Question: which of 13 crystals that contain tantalum has a formation energy of 0.3519 eV/atom, within 0.0600 eV/atom? The formation energy is calculated one candidate at a time with r2SCAN in the unnamed plane-wave code. The candidates and their volumes per atom, as found in earlier calculations, are as follows.

| candidate | volume per atom (Å³) |
|---|---|
| TiTaO4 (I4_1md) | 11.3 |
| Ta2AlRu3 (P4/mmm) | 14.9 |
| TaMoN2 (P-6) | 11.1 |
| HfTaN2 (P4/nmm) | 11.1 |
| TaVW2 (P4/mmm) | 15.7 |
| Ta3Pt (Pm-3n) | 17.2 |
| Ta6AlSnC4 (P-6m2) | 13.6 |
| Ta3WSi2 (Fmm2) | 15.6 |
| TaSiP (P4/nmm) | 15.1 |
| Ta3NbCr8 (P3m1) | 13.7 |
| ZrTa5C6 (P-3m1) | 11.4 |
| Ta3W3C5 (Cm) | 11.4 |
| TaGaGe2 (P6_3mc) | 19.2 |

Among crystals that contain tantalum, a larger volume per atom has mostly gone with a higher formation energy in earlier results. The search uses this to pick candidates.

Run 1, Ta3NbCr8: 0.0944 eV/atom. To bring the value up, Ta2AlRu3 is chosen for its larger volume per atom (14.9 Å³). Result: -0.6058 eV/atom. The result for Ta2AlRu3 moved away from the target, against the rule of thumb. Volume per atom is not all that counts. The search continues. To bring the value up, Ta3Pt is chosen for its larger volume per atom (17.2 Å³). Result: -0.4565 eV/atom. Below target. Next is TaGaGe2, with a larger volume per atom of 19.2 Å³: 0.3588 eV/atom. This crystal meets the target within the tolerance. The search stops here.